## Finding the strain along [0001] under uniaxial stress at which LaYGa2O6 (R32) reaches a target density

Which strain along [0001] under uniaxial stress gives LaYGa2O6 (R32) a density of 6.440 g/cm³, allowing 0.006 g/cm³? The answer comes from calculations with PET-OMat-S, run in UPET 0.3.1. Runs can only be done at -1, 0, +1 and +2 %. Nothing in between is available.

We start at 0 % and obtain 6.517 g/cm³. The value so far is too high. Since stretching a crystal usually lowers its density, the next run moves to +1 %, which gives 6.480 g/cm³. Joining the last two results by a straight line gives about +2.1 % for the target. At +2 %, the nearest setting, the result is 6.443 g/cm³. This lies within the tolerance, and the search ends.